Locating the biaxial strain in the (0001) plane at which WMoS4 (P-6m2) reaches a target effective hole mass

We search for the biaxial strain in the (0001) plane at which the effective hole mass of WMoS4 (P-6m2) reaches 0.75 mₑ within 0.01 mₑ, using PBE+D3(BJ) calculations in GPAW. The available settings are limited to -3, -1.5, 0, +1.5 and +3 %.

A first run at +3 % gives a value of 0.58 mₑ. Because the first run already sits at the end of the available range and its result is too low, the search continues on the one remaining side with 0 %, which yields 0.68 mₑ.

The last two runs define a straight line that meets the target at about −2.1 %. We therefore calculate at −1.5 %, the nearest option, which gives 0.75 mₑ. This satisfies the tolerance, and the search concludes.